This section asks which pressure gives NbPCl (P-6m2) a lattice parameter a of 3.2193 Å, within 0.0030 Å. Each run is a vdW-DF-C09 calculation in SIESTA. The choice is restricted to the settings 0, 1.5, 3 and 6 GPa, since runs are possible at these values only.

We start at 6 GPa, which gives 3.1877 Å. So far the value is too low. Since pressure usually shortens the lattice parameters, the next run moves to the side that this points to, with 3 GPa, and gives 3.2197 Å. The result falls within the tolerance, which completes the search in two runs. Interpolated between the runs, the exact target of 3.2193 Å falls at approximately 3.04 GPa.